# Thickness of a film with (100) faces required for a target minimum direct gap in ThSeO (P4/nmm)

Which thickness of a film with (100) faces brings the minimum direct gap of ThSeO (P4/nmm) to 2.392 eV, within 0.080 eV? r2SCAN calculations in VASP are made at several settings to find out. The available settings are limited to 4, 6, 8 and 10 Å.

A first calculation at 10 Å yields 1.838 eV. The starting setting lay at the limit of the range, and its value was below the target. All remaining candidates lay on one side of it. 8 Å was tried next and gave 2.164 eV. Since the target was not yet reached, the search goes further to 6 Å, which gives 2.367 eV. This lies within the tolerance of the target, so the search ends.